A wanted minimum optical phonon frequency sought among crystals that contain gallium

To identify which of 16 crystals that contain gallium reaches a minimum optical phonon frequency of 201.0 cm⁻¹, within 5.0 cm⁻¹, the candidates are calculated in turn with LDA in VASP 6.6.1.

Earlier calculations give the following values of the volume per atom for the candidates.

```
candidate          volume per atom (Å³)
Al5GaSb3P3 (Cm)                   24.16
LiGa2Ir (Heusler)                 13.29
GaAl3As4 (Cm)                     22.39
Ti2Ga (P6_3/mmc)                  15.04
GaIn3P4 (P-43m)                   23.44
AlGaO3 (R32)                       8.92
GaAs (wurtzite)                   22.07
Al2GaAs3 (I-4m2)                  22.37
ScGaIn2O6 (R3)                    11.38
Ga2TeSe (R3m)                     26.16
Al5GaN6 (P4/mmm)                   8.30
Al2Ga2InAs5 (R3m)                 23.30
Ga2CS (P3m1)                      15.42
GaB2AsN2 (Cm)                      9.81
Sc3Ga2N5 (C2/m)                   10.32
GaInSbAs (P3m1)                   27.63
```

Earlier results for crystals that contain gallium show that a larger volume per atom mostly goes with a lower minimum optical phonon frequency. This is used to guide the choice.

As the first candidate, Sc3Ga2N5 is calculated, and its minimum optical phonon frequency comes out as 88.3 cm⁻¹. The result falls short of the target, and a candidate with a smaller volume per atom is therefore chosen, namely AlGaO3 (8.92 Å³). It yields 202.3 cm⁻¹. This crystal is therefore the one sought, and the search is ended.